Problem: at which pressure does the volume per atom of W (bcc) reach 16.16 Å³, within 0.01 Å³? We answer this with calculations using PBE in the unnamed code. The allowed settings are -2, -1, 0, 0.9, 2.1, 4.5, 9, 15, 22.5 and 30 GPa, and no others.

At 0 GPa, the calculation gives 16.14 Å³. We have a value that is too low. It is known that pressure lowers the volume per atom. That points the search toward −1 GPa. With −1 GPa we obtain 16.19 Å³. No available setting meets the tolerance. The target 16.16 Å³ falls between the results for −1 GPa and 0 GPa, which are neighbours. We report 0 GPa as the closest, giving 16.14 Å³. Linear interpolation puts the target near −0.40 GPa.